Screening crystals of space group Pmmn for a target formation energy

Candidates come from a set of 12 crystals of space group Pmmn, and r2SCAN calculations in VASP 6.6.1 give the formation energy of each in turn until one reaches -2.0276 eV/atom, within 0.0800 eV/atom. From earlier calculations, the mean nearest-neighbour distance of every candidate is already known:

```
candidate  mean nearest-neighbour distance (Å)
ScTaCdAs                                 2.618
MgZnO2                                   2.105
TaNbC2                                   2.223
CoNiSi4                                  2.290
Au3Bi                                    2.888
AlCu3                                    2.549
NbNi3                                    2.505
K3AuSi4                                  2.759
TiAl2                                    2.799
SiGe2SnO8                                1.846
HfTiN2                                   2.162
InAu3                                    2.917
```

The choice follows a trend in earlier results for crystals of space group Pmmn: where the mean nearest-neighbour distance is larger, the formation energy is mostly higher as well.

First, we calculate MgZnO2 and obtain -2.3006 eV/atom.

This is too low, so the next candidate has a larger mean nearest-neighbour distance: TaNbC2, at 2.223 Å. It gives -0.7134 eV/atom.

From a straight line through the two latest points, the target lies at a mean nearest-neighbour distance of about 2.125 Å. Among the rest, HfTiN2 with 2.162 Å is closest. It returns -1.9746 eV/atom.

That identifies the crystal in question, which ends the search after three runs.